Among 14 films with (110) faces, we look for one with an electron affinity of 4.80 eV, to within 0.05 eV. Each candidate is calculated in turn, with MS2 in VASP. The structures used here had already been relaxed with PBEsol.

For reference, these are the band gaps of the candidates from earlier calculations.

| candidate | crystal structure | film | band gap (eV) |
|---|---|---|---|
| ZnSnP2(110) | I-42d | 7.9 Å | 0.8 |
| NaHO(110) | P2_1/m | 9.4 Å | 3.2 |
| CuCl(110) | – | 9 Å, Cl at the surface | 1.3 |
| Cu5Cl3F2(110) | – | 9 Å, F at the surface | 0.7 |
| BN(110) | zinc blende | 5.1 Å | 3.1 |
| InCuSe2(110) | I-42d | 6.1 Å | 0.7 |
| GePbSeS(110) | Pmn2_1 | 7.6 Å | 0.7 |
| AlAs(110) | zinc blende | 14.1 Å | 1.1 |
| Cu5Br2Cl3(110) | – | 9 Å, Br at the surface | 1.2 |
| BC2N(110) | P222_1 | 10.2 Å | 0.6 |
| SiS2(110) | I-42d | 9.5 Å | 2.8 |
| CdSe(110) | zinc blende | 12.9 Å | 1.5 |
| CdGeAs2(110) | I-42d | 6.3 Å | 0.4 |
| SiGe(110) | zinc blende | 17.7 Å, H-capped | 1.2 |

Among films with (110) faces, a larger band gap mostly goes with a smaller electron affinity, according to earlier results. That helps us pick the next candidate. The first candidate, ZnSnP2(110), comes out at 4.51 eV. Too low, so we move to a smaller band gap and try CdGeAs2(110) (0.4 eV), which gives 4.79 eV. So this is the crystal we wanted, and the search ends here.